For Fe4Co3Pd (Im-3m), the shear strain between [001] and [110] giving a mean nearest-neighbour distance of 2.403 Å within 0.002 Å is searched for, using LDA as implemented in Quantum ESPRESSO 7.5. The settings considered here are restricted to 0, +1.2, +2.4 and +3.6 %.

A first calculation at 0 % gives 2.446 Å.

The first calculation used the setting at one end of the range and gave a value above the target. The search was accordingly restricted to the remaining side, where +2.4 % yielded 2.418 Å.

A linear estimate from the last two runs places the target near +3.7 %. The closest setting available is +3.6 %, and it yields 2.404 Å.

With this value, the target of 2.403 Å is met within the tolerance, so the search was ended after three runs.